**Finding a target effective electron mass among crystals that contain hafnium**

We search among 11 crystals that contain hafnium for one with an effective electron mass of 0.946 mₑ. A difference of 0.040 mₑ is allowed. Each candidate is calculated in turn with r2SCAN in the unnamed code.

Below is the minimum direct gap of each candidate, as found in earlier calculations.

| candidate | structure | minimum direct gap (eV) |
|---|---|---|
| HfSe2 | P4_2/nmc | 0.586 |
| SrSc2HfO6 | P4/mmm | 2.128 |
| Hf3SnO8 | Cmmm | 2.705 |
| BaHfAl2O6 | R32 | 3.823 |
| HfS2 | P4_2/nmc | 1.137 |
| HfO2 | Pca2_1 | 5.165 |
| HfSi3Ge2N8 | Cc | 3.545 |
| HfO2 | P4_2/nmc | 5.335 |
| Ca2Hf2S3O3 | Fmm2 | 2.063 |
| Zr3HfO8 | R-3m | 4.228 |
| Hf3TiO8 | Cmmm | 2.059 |

We choose the next candidate with a rule from earlier results. For crystals that contain hafnium, the effective electron mass is mostly larger when the minimum direct gap is larger.

First we calculate Hf3SnO8. Its effective electron mass is 0.673 mₑ. The value is below the target. Next comes HfSi3Ge2N8, whose minimum direct gap is larger at 3.545 eV. The result is 0.421 mₑ. This goes against our guide. The result for HfSi3Ge2N8 is further from the target. Clearly the minimum direct gap does not decide everything. The search goes on. Since the value falls short of the target, the next candidate was chosen with a larger minimum direct gap. This is HfO2 (Pca2_1), at 5.165 eV, and the result was 1.985 mₑ. A linear estimate through the two most recent results gives a minimum direct gap of about 4.089 eV. Of the candidates still available, Zr3HfO8 lies nearest at 4.228 eV, and its result is 0.935 mₑ. The result is close enough to 0.946 mₑ, and the search stops here.